Using GPAW and PBEsol, a series of runs was performed on InSe (single layer) to locate the share of Se replaced by S at which its mean nearest-neighbour distance equals 2.55 Å within 0.01 Å. The available settings are limited to 0, 25, 50, 75 and 100 %.

The value obtained at 100 %, the starting point, is 2.51 Å. The value from the first run, taken at an end of the range, was too low. Since the search cannot go further in that direction, it proceeds to 50 %, where the value is 2.55 Å. This result is close enough to the target, within the stated tolerance, and the search ends at this point.